## Screening of films that contain magnesium by surface energy

This section describes a search among 14 films that contain magnesium for a surface energy of 0.505 J/m², with a tolerance of 0.050 J/m². Calculations are performed with PBE in the unnamed plane-wave code, one candidate at a time. The following table lists the mean nearest-neighbour distance of every candidate, as known from earlier calculations.

| candidate | crystal structure | film | mean nearest-neighbour distance (Å) |
|---|---|---|---|
| MgZn3O4(11-20) | R-3m | 6.1 Å | 2.01 |
| MgCd3O4(010) | Cm | 5.3 Å | 2.05 |
| Mg2SnO4(100) | Pbam | 10.4 Å | 2.02 |
| Mg2ZnHgO4(010) | Amm2 | 12.0 Å | 1.99 |
| Mg2ZnAg(110) | Heusler | 9.4 Å | 2.87 |
| Mg2ZnO3(001) | Immm | 18.2 Å | 2.09 |
| Mg4TeSe3(11-20) | R3m | 8.7 Å | 2.57 |
| MgZn4S5(11-20) | R3m | 7.8 Å | 2.31 |
| MgIn3(100) | I4/mmm | 4.6 Å | 3.20 |
| MgAlAu2(10-10) | P6_3/mmc | 3.8 Å | 2.69 |
| MgTe(001) | rock salt | 14.9 Å | 2.92 |
| MgTiTlAg(110) | F-43m | 9.6 Å | 2.85 |
| MgZn2Te3(11-20) | P3m1 | 4.4 Å | 2.62 |
| ScAlMgO4(11-20) | R3m | 8.2 Å | 1.91 |

For films that contain magnesium, it is known from earlier results that a larger mean nearest-neighbour distance is mostly accompanied by a lower surface energy. This trend is used to select the next candidate.

For MgCd3O4(010), the first candidate, the calculated surface energy is 0.822 J/m². This result is above the target, so a crystal with a larger mean nearest-neighbour distance is taken next: Mg2ZnO3(001), whose mean nearest-neighbour distance is 2.09 Å. It gives 1.987 J/m². The calculation of Mg2ZnO3(001) does not follow the rule of thumb, as the result moved away from the target. Other factors besides the mean nearest-neighbour distance are thus involved, and the search continues. A larger mean nearest-neighbour distance is sought in the next candidate because the last result lies above the target. This leads to MgIn3(100), with 3.20 Å, which gives 0.499 J/m². With this result inside the tolerance, the crystal is identified as the one sought, after three runs.